Search over the pressure for HfSi3C4 (P3m1), target density 5.45 g/cm³, tolerance 0.01 g/cm³. Method PBE, program GPAW 26.7.0. The calculations can be done at 0, 1.5, 3 and 6 GPa and at no other settings.

First run at 0 GPa: 5.41 g/cm³. Value too low at this point. Because pressure raises the density, the correction points toward 1.5 GPa. Run at 1.5 GPa: 5.45 g/cm³. The target was 5.45 g/cm³, and this result is within tolerance. Done.